## Finding the biaxial strain in the (001) plane at which WMoSe2S2 (Pm) reaches a target mean nearest-neighbour distance

The mean nearest-neighbour distance of WMoSe2S2 (Pm) depends on the biaxial strain in the (001) plane. Runs with GFN1-xTB in tblite are used to find where it comes to 2.478 Å, within 0.001 Å. Runs can only be done at -1, 0, +1 and +2 %. Nothing in between is available.

A first run at -1 % gives a value of 2.463 Å.

We know that stretching a crystal usually moves its atoms apart. With the value so far too low, the next setting to try is +1 %. It gives 2.478 Å. This lies within the tolerance, and the search ends.